Calculations with PBEsol, run in ABINIT 10.8.3, are used here to find which of 14 crystals of four elements has a mean nearest-neighbour distance of 2.697 Å, within a tolerance of 0.030 Å, testing one candidate at a time. The mean atomic mass of every candidate is already known and is listed in the table below.

| candidate | structure | mean atomic mass (u) |
|---|---|---|
| MgCd5Se4S2 | P3m1 | 81 |
| InGaZnO4 | R3m | 45 |
| Li2NbBiO6 | R3 | 41 |
| GaInSbAs | Pmm2 | 95 |
| AlIn3As2P2 | R3m | 73 |
| TaVMoP3 | P-6 | 70 |
| GaAgPtRu | F-43m | 118 |
| TiAlWC | P-6m2 | 68 |
| YScIn2N4 | R-3m | 52 |
| GaInCu2O4 | P2/m | 47 |
| SrGaCuP2 | I-4m2 | 57 |
| KLiNb2Se4 | P-3m1 | 68 |
| BaSrZr2O6 | I-42m | 50 |
| TiSnPb2O6 | P4/mmm | 68 |

In earlier results for crystals of four elements, the mean atomic mass and the mean nearest-neighbour distance have mostly risen together, so that a higher mean atomic mass meant a larger mean nearest-neighbour distance. The search follows this trend.

First in line is GaInCu2O4, with a result of 1.888 Å. Since the value falls short, the search moves to GaAgPtRu, whose mean atomic mass of 118 u is higher. It gives 2.672 Å. With this, the target of 2.697 Å is met within the tolerance, and the search among the crystals is over.